Which of 10 crystals that contain lanthanum reaches a longitudinal speed of sound of 5.911 km/s, within 0.100 km/s? To answer this, I computed the longitudinal speed of sound of one candidate at a time with MACE-MPA-0 in MACE 0.3.16.

The mean nearest-neighbour distance of every candidate is known from earlier calculations and is given in the following table.

| candidate | structure | mean nearest-neighbour distance (Å) |
|---|---|---|
| LaLuO3 | P6_3/mmc | 2.2340 |
| LaRuBi2O6 | R3 | 2.1650 |
| La4BiSbO4 | P4/nmm | 2.6259 |
| KLaHfO4 | P4/nmm | 2.1836 |
| NaLiLa2Hf4O12 | P1 | 2.1303 |
| LaTaSi2O8 | I-4m2 | 1.7571 |
| Sr2LaTaAs4 | C2/m | 2.8365 |
| La2AlGaO6 | P4/mmm | 2.0705 |
| KLaHf2O6 | Fm-3m | 2.2323 |
| LaScTa2O8 | P2 | 1.9899 |

Among crystals that contain lanthanum, a larger mean nearest-neighbour distance has in earlier calculations mostly gone together with a lower longitudinal speed of sound, and I relied on this to choose the next candidate.

My first calculation was for Sr2LaTaAs4, giving 4.121 km/s.

The result lies below the target, which calls for a smaller mean nearest-neighbour distance. I took LaLuO3, at 2.2340 Å, and its calculation gave 5.151 km/s.

Drawing a straight line through the two most recent points, I expect the target at a mean nearest-neighbour distance of roughly 1.7894 Å. I therefore calculated LaTaSi2O8, whose mean nearest-neighbour distance of 1.7571 Å is the closest left, and obtained 6.857 km/s.

A linear estimate from the last two results places the target near a mean nearest-neighbour distance of 2.0215 Å. The nearest remaining candidate is LaScTa2O8, with 1.9899 Å, which gave 5.224 km/s.

After four runs, the search ends without a match. The results so far, together with the rule that guided the search, place the wanted crystal at a mean nearest-neighbour distance between 1.7571 Å and 1.9899 Å, yet none of the untried candidates falls in that interval. The closest value I obtained was 5.224 km/s, for LaScTa2O8.